Task: find the biaxial strain in the (10-10) plane at which the minimum direct gap of Al2GaN3 (P3m1) reaches 2.67 eV, within 0.02 eV. Calculations use PBEsol in VASP. Runs can only be made at the following settings: -0.75, 0, +0.75 and +1.5 %.

At 0 %, the first calculation yields 2.95 eV. Since the value is too high and one run does not show the trend, the next run is at +1.5 %. Result: 2.68 eV. The search ends here, since the result is close enough to the target. Total: two runs.